## Identifying, among crystals of three elements, a crystal with a specified effective electron mass

The aim here is to identify, among 10 crystals of three elements, a crystal whose effective electron mass equals 1.239 mₑ within 0.030 mₑ. Candidates are calculated one after another with LDA in VASP. Relaxation of the crystal structures was carried out in advance with r2SCAN. The minimum direct gap of each candidate is known from earlier calculations and is listed below.

| candidate | minimum direct gap (eV) |
|---|---|
| B2PN (R3m) | 1.54 |
| Tl2SeBr6 (Fm-3m) | 1.87 |
| ZnSiN2 (R3m) | 0.85 |
| BaMgC4 (Cmmm) | 2.29 |
| CaPbO3 (R-3) | 1.84 |
| Hf3Si3N8 (R3) | 2.64 |
| ScTa3O9 (Pnma) | 2.63 |
| Si2GeN4 (R3m) | 2.57 |
| ScTaO4 (Pc) | 2.98 |
| NbBiO4 (Cmc2_1) | 2.67 |

The choice is guided by a trend in earlier results for crystals of three elements: those with a larger minimum direct gap mostly show a larger effective electron mass.

1. ScTa3O9 is calculated first and gives 1.051 mₑ.
2. To raise the result, the search moves to a larger minimum direct gap, selecting ScTaO4 (2.98 eV). The value obtained is 1.236 mₑ.

Accordingly, this is the crystal that was looked for, and no further candidates need be examined.